The volume per atom of LaTe (rock salt) is to be brought to 32.62 Å³ (tolerance 0.30 Å³) by varying the share of Te replaced by P. Each run uses PET-OMAD-S in UPET 0.3.1. The calculations can be done at 0, 25, 50, 75 and 100 % and at no other settings.

At 50 % the first run gives 29.85 Å³. With the value too low and only one run so far, the next run is at 75 %. It gives 28.49 Å³. Direction reversed: run at 25 %, giving 31.15 Å³. Right direction, too short a step. Run at 0 %: 32.60 Å³. The target was 32.62 Å³, and this result is within tolerance. Done.